## SrPd2As2 (I4/mmm): the pressure that gives a wanted volume per atom

Question: which pressure gives SrPd2As2 (I4/mmm) a volume per atom of 19.160 Å³, to within 0.070 Å³? Runs with VASP at the r2SCAN level settle it. We can run at 0, 2, 4 and 8 GPa and at no other setting.

Starting at 0 GPa, we obtain 19.932 Å³. The value so far is too high. Since pressure lowers the volume per atom, the next setting is 2 GPa, which gives 19.513 Å³.

A linear estimate from the last two runs puts the target at about 3.7 GPa, so we run the closest setting, 4 GPa, and get 19.140 Å³. This lies close enough to the target of 19.160 Å³, and the search is complete after three runs.